This study searches for the strain along [0001] under uniaxial stress that brings the volume per atom of Mn3CoSi4 (R3) to 11.18 Å³, to within 0.01 Å³, using PET-OMat-S calculations in UPET 0.3.1. Runs can be performed at -3, -2, -1 and 0 %, and at no settings in between.

At 0 %, the first calculation gives a value of 11.37 Å³.
At this point the result is too high. It is known that stretching a crystal usually gives it more volume. This points the search toward -2 %, where the value is 11.24 Å³.
According to a straight line through the previous two runs, the target lies at about -2.9 %. At -3 %, the setting closest to this, the calculation gives 11.18 Å³.
The result lies within the tolerance, and the search is complete after three runs.